For HfTi2NbSi4 (Pmmm) we search for the biaxial strain in the (001) plane that gives a density of states near the Fermi level of 0.576 states/eV per atom within 0.005 states/eV per atom. Each run is a PBEsol calculation in VASP. Only -2, -1, 0, +1 and +2 % are available as settings for a run.

At +2 % the result is 0.589 states/eV per atom.
Because the first run already used an extreme setting and its value was too high, the search can only move in one direction. We tried +1 % next, which gives 0.573 states/eV per atom.
This is close enough to the target of 0.576 states/eV per atom, and the search stops after two runs.
Interpolation between our runs puts the exact value of 0.576 states/eV per atom at roughly +1.19 %.